Calculations with rev-vdW-DF2 in CP2K are used to find the biaxial strain in the (100) plane at which Al2Ru (Fddd) has a volume per atom of 14.07 Å³, to within 0.02 Å³. At settings other than -1, -0.5, 0, +0.5 and +1 %, no runs could be done.

The search begins at 0 %, and the result there is 13.96 Å³.

Up to this point the value was too low. It is known that stretching a crystal usually gives it more volume, so the search moved to +0.5 % and obtained 14.07 Å³. The difference from the target is within the tolerance, and the search was complete after two runs.